For MgSe (rock salt), the share of Se replaced by S is sought that gives a density of 2.652 g/cm³, with a tolerance of 0.080 g/cm³. All runs use AM05 in SIESTA 5.4.2. Only the settings 0, 25, 50 and 100 % are available for the calculations.

Starting at 50 %, the calculation yields 3.435 g/cm³. This is too high. As the direction is not yet known, a second run is made at 0 %, giving 4.139 g/cm³. Wrong direction. A run on the opposite side, at 100 %, returns 2.624 g/cm³. The value is within the tolerance, which ends the search after three runs.

The following table lists the runs in full, in the order in which they were done.

```
share replaced (%)	density (g/cm³)
50	3.435
0	4.139
100	2.624
```